This search concerns In2Au (antifluorite). We want the biaxial strain in the (111) plane at which its phonon-limited resistivity at 300 K is 7.95 μΩ cm, within 0.09 μΩ cm. All runs use r2SCAN in the unnamed code. You can run the calculation at 0, +1, +2 and +3 %, but at no other setting.

First we calculate at +1 %. This gives 8.28 μΩ cm.

The value is too high. We do not yet know the direction. A second run at +2 % gives 8.93 μΩ cm.

Wrong direction. We go to the other side, to 0 %, and get 7.90 μΩ cm.

That meets the target of 7.95 μΩ cm. No more runs are needed.

If we interpolate between the runs, we get exactly 7.95 μΩ cm at about +0.13 %.